### ScN (rock salt): share of N replaced by C required for a target density

Search over the share of N replaced by C for ScN (rock salt), target density 3.900 g/cm³, tolerance 0.030 g/cm³. Method r2SCAN+D3(BJ), program unnamed. Available settings for the runs: 0, 25, 50, 75 and 100 %. No other values can be run.

Starting at 0 %, the result is 4.354 g/cm³. The starting setting was the end of the available range, and its value was too high. The search can move in one direction only. Next: 50 %, giving 4.037 g/cm³. A straight line through the last two runs reaches the target at about 72 %. Nearest available setting 75 %: 3.884 g/cm³. That meets the target 3.900 g/cm³ within tolerance. Search stopped after three runs.